**Finding the biaxial strain in the (111) plane that gives C (diamond) the in-plane stress I want**

The question is at which biaxial strain in the (111) plane the in-plane stress of C (diamond) reaches −15.82 GPa, within 3.00 GPa, and MS2 calculations in VASP are used to find it. Keep in mind that the available settings are limited to -2.4, -1.2, +1.2 and +2.4 %.

The first run, at +2.4 %, gives 28.53 GPa. The value so far is too high, and since more stretching needs more tensile stress, the next setting to try is −1.2 %, which gives −16.82 GPa. This is close enough to the target of −15.82 GPa, and the search ends after two runs.